Which of 12 crystals of space group Amm2 reaches an effective hole mass of 0.79 mₑ, within 0.10 mₑ? To answer this, the effective hole mass is computed with r2SCAN in VASP for one candidate at a time. Earlier calculations already provide the band gap for every candidate, and these values are collected in the following table.

| candidate | band gap (eV) |
|---|---|
| CsPbIBr2 | 1.8 |
| Al3InAs4 | 1.6 |
| ZrTiGe2O6 | 2.7 |
| CsGeIBr2 | 1.0 |
| Li8SnPbO8 | 2.4 |
| Sr2NbBiO6 | 3.6 |
| MgHfTiO5 | 3.5 |
| MgZnCd2O4 | 1.0 |
| La2TiFeO6 | 1.2 |
| KHf2BiO6 | 4.1 |
| Li5PS4Cl2 | 3.2 |
| In12FeOs3 | 0.5 |

Earlier results for crystals of space group Amm2 indicate that a larger band gap mostly goes with a larger effective hole mass, and the workflow uses this to choose among the candidates.

1. The first calculation, for Sr2NbBiO6, yields 1.51 mₑ.
2. With the last result too high, ZrTiGe2O6 is chosen next for its smaller band gap of 2.7 eV. Its calculation gives 0.78 mₑ.

With this value the crystal meets the requirement, and no further candidates need to be calculated.